# Finding the pressure that gives GeSb2Se4 (I-4m2) the wanted volume per atom

Question: which pressure brings the volume per atom of GeSb2Se4 (I-4m2) to 24.0 Å³, within 0.1 Å³? We use LDA calculations in Quantum ESPRESSO to find out. The available settings are 0, 2, 4 and 6 GPa. No other values can be used.

The search starts at 0 GPa, with a result of 24.8 Å³. With 4 GPa we get 23.4 Å³. We chose this setting because the last value was too high and pressure lowers the volume per atom. From the last two runs, a straight line points to about 2.3 GPa. We use 2 GPa, the nearest available setting. The result is 24.1 Å³. This is within the tolerance, so the search ends.